# Finding the strain along [001] under uniaxial stress that gives W7Mo (P-4m2) a chosen density

The question here is at which strain along [001] under uniaxial stress the density of W7Mo (P-4m2) reaches 17.50 g/cm³, within 0.02 g/cm³. We answer it with PBE calculations in CP2K 2026.2. For this question the available settings are -1.6, -0.8, 0, +0.8 and +1.6 %. Intermediate values cannot be run.

A first run at 0 % yields 17.66 g/cm³.
The result so far is too high, and stretching a crystal usually lowers its density. On that basis the search continues with +0.8 %, which returns 17.57 g/cm³.
From the last two runs, a linear estimate gives about +1.42 %. At +1.6 %, the nearest available setting, the result is 17.49 g/cm³.
The result lies within the tolerance, which completes the search after three runs.